# Searching crystals of three elements for a chosen minimum direct gap

Out of 10 crystals of three elements, one with a minimum direct gap of 5.0 eV is sought, within 0.2 eV. Each candidate is calculated in turn with PBEsol in GPAW. The table below gives the volume per atom of every candidate, taken from earlier calculations.

```
candidate  structure  volume per atom (Å³)
MgSiO3          Cmcm                 8.247
AuBiO2          P3m1                17.402
NaTlSe2         R-3m                24.954
Al5GaP6         P31m                20.549
AlTlSe2       I4/mcm                25.179
CdCO3           R-3c                11.381
CsBiF4          R-3m                19.523
Al2PN          P-4m2                14.827
CdHg2Se3          C2                25.163
GeCO4             Cc                11.052
```

Earlier results for crystals of three elements show that those with a larger volume per atom mostly have a smaller minimum direct gap. This guides the choice of the next candidate.

For a start, NaTlSe2 is taken. Its minimum direct gap is 0.3 eV. The result is below the target. A crystal with a smaller volume per atom is next, MgSiO3 at 8.247 Å³, and it gives 4.9 eV. This crystal meets the target, which ends the search after two runs.